At which biaxial strain in the (010) plane does the density of Ta2O5 (Pmmn) reach 7.34 g/cm³, within 0.01 g/cm³? Calculations with CHGNet 0.3.0 in the chgnet package are used to find out. Runs can be done only at 0, +0.75, +1.5 and +2.25 %, and at no other settings.

First up is +2.25 %, giving 7.21 g/cm³. The current value is too low. It is known that stretching a crystal usually lowers its density, so +1.5 % is the sensible next setting. It gives 7.27 g/cm³. Using a straight line through the two latest runs, the estimate is about +0.62 %. The nearest setting available is +0.75 %. Result: 7.34 g/cm³. This is close enough to 7.34 g/cm³, and the search ends.